Calculations with MACE-MPA-0 in MACE are made one candidate at a time, to find which of 11 crystals of space group Fmm2 that contain cobalt has a Young's modulus of 165.2 GPa, within 8.0 GPa.

Previous calculations supply the mean nearest-neighbour distance for all of the candidates, collected here.

```
candidate      mean nearest-neighbour distance (Å)
Mn3CoB2                                       2.12
Al8CoNiCu4Pt2                                 2.54
MnFe4Co2                                      2.45
Fe3CoB2                                       2.14
CoNi2PtB2                                     2.17
MnCoNi2B2                                     2.13
Fe2CoNiB2                                     2.14
CoNi3B2                                       2.12
FeCoNi2B2                                     2.13
MnFeCo                                        2.47
MnFe2CoB2                                     2.12
```

Guided by earlier results for crystals of space group Fmm2 that contain cobalt, the search relies on the finding that those with a larger mean nearest-neighbour distance mostly show a lower Young's modulus.

To begin, Mn3CoB2 is calculated. Its Young's modulus is 394.6 GPa. Since the value is above the target, Al8CoNiCu4Pt2 follows, its mean nearest-neighbour distance of 2.54 Å being larger. It returns 99.0 GPa. The last two points suggest, along a straight line, a mean nearest-neighbour distance near 2.45 Å. Among those left, MnFe4Co2 is closest at 2.45 Å, and its result is 214.8 GPa. Going by a straight line through the last two results, the target should sit at a mean nearest-neighbour distance of about 2.49 Å. Next comes MnFeCo (2.47 Å), giving 162.5 GPa. This is the crystal the search was looking for, found after four runs.